At which shear strain between [100] and [010] does the minimum direct gap of MnCrCdO4 (C2/c) come to 0.51 eV, within 0.01 eV? The question is addressed by calculations with AM05, carried out in SIESTA. The geometries come from an earlier relaxation with PBEsol. Calculations are available only at 0, +1.8, +3.6 and +5.4 %, so the question can be answered only for these settings.

For the first run, at 0 %, the value obtained is 0.54 eV.

Because the opening run at the extreme end of the range already produced a value above the target, the search could move in one direction only. At +1.8 % the result was 0.51 eV.

That value is acceptable, and the search is complete.